Calculations with PET-OMat-S in UPET determine the share of Ni replaced by Pd that brings the density of NiPtSi2 (Pm) to 9.62 g/cm³ within 0.02 g/cm³. The available settings are limited to 0, 25, 50, 75 and 100 %.

The first run, at 25 %, gives 9.45 g/cm³. Too low. One run does not show which way to go, so a second run at 50 %: 9.55 g/cm³. The last two runs, joined by a straight line, put the target near 67 %. At 75 %, the closest setting available: 9.66 g/cm³. Neither 50 % nor 75 %, the two settings whose results enclose 9.62 g/cm³, is within tolerance. 75 % is closer, giving 9.66 g/cm³. A straight line between them places the target at approximately 66 %.